The aim is the thickness of a film with (10-10) faces giving MgTe (wurtzite) a band gap of 2.85 eV, within 0.02 eV, found by PBE calculations in Quantum ESPRESSO. Results are available solely for 4, 8, 12 and 16 Å.

The first run, at 12 Å, gives 2.43 eV. As the value is too low and the trend unknown, a second run at 8 Å yields 2.49 eV. Continuing in the same direction to 4 Å gives 2.85 eV. The target of 2.85 eV is thus met within the tolerance.